For HfTi4N5 (R-3m), the volume per atom depends on the biaxial strain in the (0001) plane. This search finds the biaxial strain in the (0001) plane that gives a volume per atom of 9.49 Å³, within 0.02 Å³. The calculations are done with GFN1-xTB in tblite 0.8.0. Calculations are restricted to the settings -2, -1, 0, +1 and +2 %.

Run one uses 0 %. It yields 9.37 Å³. The current value is too low. It is known that stretching a crystal usually gives it more volume. The search therefore moves to +1 %, which gives 9.48 Å³. The target of 9.49 Å³ is reached within the tolerance. The search stops after two runs.